### A search among crystals of space group P-6m2 for a target Debye temperature

Which of 14 crystals of space group P-6m2 has a Debye temperature of 625.33 K, within a tolerance of 20.00 K? To answer this, the Debye temperature of individual candidates is calculated in turn with PET-OMat-S in UPET 0.3.1.

Values of the volume per atom, obtained in earlier calculations, are available for all candidates and are given below.

```
candidate	volume per atom (Å³)
NbCrAlC	13.133
Fe7Si4	11.841
Ta2Nb2VN5	10.587
WMoSb2	20.110
ZrCo6Si2Ge4	12.851
CoRu2Mo	13.596
ZrVN2	10.309
TiIn2CoN4	13.441
ZnNi4Pb	13.489
Ti4AlSiC2	13.479
ScZnSi	16.950
Sc2TlBi3	31.285
Ti4P2IBr	18.107
CoCu2Ag	13.255
```

Among crystals of space group P-6m2, a larger volume per atom has generally been found to accompany a lower Debye temperature in earlier results. The selection of candidates is guided accordingly.

The first candidate is Fe7Si4, with a Debye temperature of 458.32 K.

This value is too low, so a crystal with a smaller volume per atom is considered next: ZrVN2, whose volume per atom is 10.309 Å³. It gives 620.72 K.

The result matches the target of 625.33 K within the tolerance, so this crystal is identified as the one sought.